At which pressure does the volume per atom of NbCu2 (P6_422) reach 13.88 Å³, within 0.02 Å³? We answer this with PET-MAD-S 1.6 calculations in UPET. Our choice is restricted to 0, 1.5, 3 and 4.5 GPa, because these are the only settings at which a run can be done.

The starting run at 0 GPa comes out at 14.13 Å³. The value so far is too high. Since pressure lowers the volume per atom, the next run uses 1.5 GPa, which gives 14.00 Å³.

A linear estimate from the last two runs puts the target near 2.9 GPa. We run at 3 GPa, the closest available setting, and get 13.87 Å³. This matches the target of 13.88 Å³ within the tolerance, so the search stops after three runs.